Which pressure gives the target minimum optical phonon frequency for CoSe (NiAs type)

Using UPET 0.3.1 with PET-OMat-S, I looked for the pressure at which the minimum optical phonon frequency of CoSe (NiAs type) came to 95.1 cm⁻¹, allowing a deviation of 1.0 cm⁻¹. The calculations could only be run at 0, 1.5, 3 and 6 GPa.

The starting point was 1.5 GPa, and the run there gave 88.6 cm⁻¹. The result fell short of the target, and I did not yet know which way to go, so I ran 3 GPa next to find out. It gave 94.7 cm⁻¹. That met the target: at 3 GPa the value was 94.7 cm⁻¹, against 95.1 cm⁻¹, after two runs in total.